Search among crystals that contain germanium for a target minimum direct gap

Among 12 crystals that contain germanium, one with a minimum direct gap of 0.448 eV (tolerance 0.100 eV) is sought. Candidates are calculated one by one using r2SCAN in VASP. All structures were first relaxed with PBE and then used as input. The known mean atomic mass of each candidate is listed below.

<table>
<tr><th>candidate</th><th>mean atomic mass (u)</th></tr>
<tr><td>HfTi2Ge3O9 (P4/mmm)</td><td>42.41</td></tr>
<tr><td>TiGeO4 (P2_1)</td><td>30.75</td></tr>
<tr><td>Ge2SnO6 (C222)</td><td>40.00</td></tr>
<tr><td>Ge4SeS7 (R3m)</td><td>49.49</td></tr>
<tr><td>MgGeO3 (C2/m)</td><td>28.99</td></tr>
<tr><td>Si14GeSn (Amm2)</td><td>36.53</td></tr>
<tr><td>HfGeO4 (Cmmm)</td><td>52.52</td></tr>
<tr><td>ZrHfGe2O8 (P2)</td><td>45.25</td></tr>
<tr><td>Ge2Bi2Te4S (Cm)</td><td>122.85</td></tr>
<tr><td>Ge3Sn3N8 (R3)</td><td>49.01</td></tr>
<tr><td>In2Ge2O7 (C2/m)</td><td>44.26</td></tr>
<tr><td>GeSnTeS (R3m)</td><td>87.75</td></tr>
</table>

Among crystals that contain germanium, a higher mean atomic mass has mostly gone with a smaller minimum direct gap in earlier results, and the search uses this to choose the next candidate.

The search begins with Ge3Sn3N8, for which the result is 0.809 eV.

This is too high, so a crystal with a higher mean atomic mass is next: Ge4SeS7, with 49.49 u. It gives 0.405 eV.

The value agrees with 0.448 eV within tolerance, which identifies this crystal as the one being searched for.